For Si2Ge3Sn (C222), which biaxial strain in the (001) plane brings the mean nearest-neighbour distance to 2.495 Å, give or take 0.002 Å? We find out by running GFN1-xTB in tblite 0.8.0. Calculations can be done at -2, -1, 0, +1 and +2 % and at no other settings.

A first run at 0 % comes out at 2.480 Å. So far the result is too low. We know that stretching a crystal usually moves its atoms apart. That points us to +2 %, and this run gives 2.495 Å. This lands close enough to 2.495 Å, and we stop.